Target: a band gap of 4.51 eV, within 0.20 eV, among 10 films with (101) faces that contain oxygen. Calculations are r2SCAN in the unnamed plane-wave code, one candidate per run.

From earlier calculations I already have the mean nearest-neighbour distance of each candidate:

```
candidate      crystal structure    film  mean nearest-neighbour distance (Å)
Sr3Al2O6(101)             I4/mmm   3.7 Å                                 1.99
Y2BiO2(101)               I4/mmm  11.1 Å                                 2.40
BiVO4(101)                I4_1/a   4.7 Å                                 1.77
Ba3Lu2O6(101)             I4/mmm   8.4 Å                                 2.25
CuO(101)                P4_2/mmc  12.8 Å                                 1.88
SiO2(101)               P4_12_12   4.1 Å                                 1.63
ZrO2(101)               P4_2/nmc   8.8 Å                                 2.06
HfO2(101)               P4_2/nmc  11.7 Å                                 2.06
CO2(101)                P4_12_12   9.9 Å                                 1.30
MgTaNbO6(101)            P-42_1m   8.4 Å                                 1.90
```

Previous results for films with (101) faces that contain oxygen link a larger mean nearest-neighbour distance with a smaller band gap in most cases, and I choose the next candidate with that in mind.

For SiO2(101), the first candidate, the result is 6.41 eV.

Too high. I moved to MgTaNbO6(101), whose mean nearest-neighbour distance is larger (1.90 Å), and got 3.26 eV.

Linear estimate: mean nearest-neighbour distance about 1.79 Å. Nearest remaining: BiVO4(101), 1.77 Å. Result: 3.49 eV.

Stopping the search. By the guiding rule and what I have computed, the mean nearest-neighbour distance of the crystal I am after should sit between 1.63 Å and 1.77 Å. None of the remaining candidates lies there. Closest so far: BiVO4(101), at 3.49 eV.